## Matching a target volume per atom within crystals that contain caesium

Looking among 10 crystals that contain caesium for a volume per atom of 33.280 Å³ within 0.700 Å³. Volume per atom is calculated for one candidate at a time, with r2SCAN in VASP.

Each candidate with its known mean atomic mass:

```
candidate,structure,mean atomic mass (u)
Cs4Ge3S3,Fmm2,84.6
CsHfF3,cubic perovskite,73.7
CsCu2Cl3,Cmcm,61.1
Cs2Pd2PtS4,Fmmm,89.1
CsTlCl3,cubic perovskite,88.7
CsCu3S2,P-3m1,64.6
CsBrO3,R3m,52.2
CsCdHCO3,P-6m2,43.8
CsCu2Br3,Cmcm,83.3
Cs3Mg3Br5Cl4,P-1,67.5
```

In earlier results for crystals that contain caesium, the volume per atom is mostly larger when the mean atomic mass is higher. This is used to pick candidates. The first candidate, CsCu3S2, gives 27.308 Å³. The value lies below the target, and a candidate with a higher mean atomic mass is taken: CsHfF3 (73.7 u), which gives 17.086 Å³. Contrary to the guide, CsHfF3 is further off. Mean atomic mass alone does not set the result. Continuing. Since the result falls short of the target, the next candidate has a higher mean atomic mass. This is CsTlCl3 (88.7 u), which gives 33.461 Å³. This crystal meets the target of 33.280 Å³ within tolerance. Search ends.